### Finding a specified formation energy among crystals that contain barium

The question is which of 16 crystals that contain barium has a formation energy of -2.500 eV/atom, within 0.080 eV/atom. We calculate the formation energy for one candidate at a time, with PBEsol in GPAW 26.7.0.

We begin from values obtained in earlier calculations. The volume per atom of each candidate is shown below.

<table>
<tr><th>candidate</th><th>volume per atom (Å³)</th></tr>
<tr><td>BaY2CuO5 (Immm)</td><td>13.45</td></tr>
<tr><td>BaTaO3 (cubic perovskite)</td><td>13.59</td></tr>
<tr><td>BaAl2SnO6 (R32)</td><td>11.08</td></tr>
<tr><td>Ba3TiMoO8 (R3m)</td><td>16.49</td></tr>
<tr><td>BaSr2Hf3O9 (P-3m1)</td><td>14.12</td></tr>
<tr><td>BaRu2As2 (I4/mmm)</td><td>20.83</td></tr>
<tr><td>BaBeSe2 (P3m1)</td><td>28.64</td></tr>
<tr><td>BaNa2S2 (P-3m1)</td><td>26.50</td></tr>
<tr><td>BaZrAl2O6 (P4/mmm)</td><td>10.48</td></tr>
<tr><td>Ba2TaBiO6 (Pmm2)</td><td>17.43</td></tr>
<tr><td>BaAu2O4 (I4_1/a)</td><td>15.36</td></tr>
<tr><td>BaHgF4 (R-3m)</td><td>16.79</td></tr>
<tr><td>BaBeS2 (P3m1)</td><td>25.12</td></tr>
<tr><td>Ba2NiPtSe6 (P-3m1)</td><td>24.41</td></tr>
<tr><td>CsBaI3 (cubic perovskite)</td><td>58.64</td></tr>
<tr><td>BaLiP (P-62m)</td><td>25.14</td></tr>
</table>

Among crystals that contain barium, a larger volume per atom mostly goes with a higher formation energy, as earlier results show. We use this to choose which candidate to calculate.

The first candidate is BaBeSe2. Its formation energy comes out as -0.872 eV/atom. Too high. The next candidate should have a smaller volume per atom, so we take BaZrAl2O6, whose volume per atom is 10.48 Å³. Result: -2.939 eV/atom. The last two results, on a straight line, point to a volume per atom of roughly 14.34 Å³. Among those left, BaSr2Hf3O9 is closest (14.12 Å³). Result: -3.383 eV/atom. Against expectation, the value for BaSr2Hf3O9 moved away from the target. We keep in mind that the volume per atom is only a rough guide and carry on. We are below the target and go to a larger volume per atom: the calculation for BaBeS2, with a volume per atom of 25.12 Å³, yields -1.013 eV/atom. Linear estimate from the last two points: a volume per atom of about 18.22 Å³. The closest remaining candidate is Ba2TaBiO6, at 17.43 Å³, and it yields -2.461 eV/atom. That meets the target of -2.500 eV/atom, so the search stops with this crystal.